Calculations with r2SCAN in the unnamed code locate the share of Ag replaced by Au at which the lattice parameter a of Ag (fcc) comes to 4.1053 Å, accepting a deviation of 0.0010 Å. We compute this quantity only at 0, 25, 50, 75 and 100 %.

Starting at 75 %, we obtain a value of 4.1146 Å.

The value exceeds the target. Since one run does not reveal the direction, we calculate a second point at 50 % and obtain 4.1085 Å.

We continue in the same direction to 25 %, because the last step did not go far enough, and obtain 4.1059 Å.

This run satisfies the tolerance and completes the search.